Candidate search for a given band gap among crystals of space group Pm-3m

Which of 16 crystals of space group Pm-3m has a band gap of 1.082 eV, within 0.200 eV? The band gap is calculated with PBEsol in Quantum ESPRESSO for one candidate at a time. The mean nearest-neighbour distance of each candidate is known from earlier calculations:

\begin{tabular}{lr}
\hline
candidate & mean nearest-neighbour distance (Å) \\
\hline
Y3ScS4 & 2.697 \\
Sr3PbTe4 & 3.287 \\
Li4I3Cl & 2.875 \\
Na4Li8HgPb3 & 2.951 \\
Sr3PbS4 & 2.974 \\
K3AuO & 2.803 \\
Mg3GaP & 2.621 \\
Li8TeO3 & 2.194 \\
TiNb3C4 & 2.207 \\
Ba3PbTe4 & 3.421 \\
Cs3NaI4 & 3.724 \\
Rb4ICl3 & 3.396 \\
Sr3AsCl3 & 3.008 \\
Sr3PbSe4 & 3.088 \\
Rb3KBr4 & 3.387 \\
Mn3InN & 2.069 \\
\hline
\end{tabular}

For crystals of space group Pm-3m, earlier results indicate that mean nearest-neighbour distances and band gaps mostly rise together. Candidates are chosen accordingly.

The first candidate is Mn3InN, with a band gap of 0.000 eV.

Below target. TiNb3C4, whose mean nearest-neighbour distance is larger at 2.207 Å, gives 0.000 eV.

That is too low. Next comes a crystal with a larger mean nearest-neighbour distance: Mg3GaP, at 2.621 Å. It gives 0.000 eV.

The value is too low. Na4Li8HgPb3, with a larger mean nearest-neighbour distance of 2.951 Å, comes next and gives 0.000 eV.

That is too low. Next comes a crystal with a larger mean nearest-neighbour distance: Sr3PbTe4, at 3.287 Å. It gives 1.287 eV.

The last two results, joined by a straight line, place the target near a mean nearest-neighbour distance of 3.233 Å. Sr3PbSe4, with 3.088 Å, is closest of those left. Result: 1.272 eV.

This meets the target. Result: Sr3PbSe4, 1.272 eV, after six runs.